Which of 11 crystals that contain oxygen has a band gap of 2.24 eV, within 0.10 eV? The band gap is calculated for one candidate at a time with LDA in VASP 6.6.1. Each crystal structure had been relaxed with HSE06 beforehand.

Each candidate's mean atomic mass is already available, as listed here.

```
candidate          mean atomic mass (u)
LaTaO4 (Pbca)                      64.0
YNbO4 (I4_1/a)                     41.0
TaBiO4 (I4_1/amd)                  75.7
Rb2KNb3O9 (P3m1)                   42.2
SnO2 (C2/m)                        50.2
ScTaPb2O6 (I4/m)                   73.6
ZrO2 (P2_1/c)                      41.1
GaBiTeO6 (P312)                    55.8
ScNbO4 (I4_1/a)                    33.6
TiSiO4 (P6_3mc)                    23.3
WO3 (Pbcn)                         58.0
```

The choice of candidate follows a pattern seen earlier for crystals that contain oxygen. Where the mean atomic mass is higher, the band gap is mostly smaller.

Starting with YNbO4, we obtain a band gap of 3.92 eV.

The last value is too high. A higher mean atomic mass points to ScTaPb2O6, at 73.6 u, which gives 2.27 eV.

This crystal is therefore the one sought, and the search ends after two runs.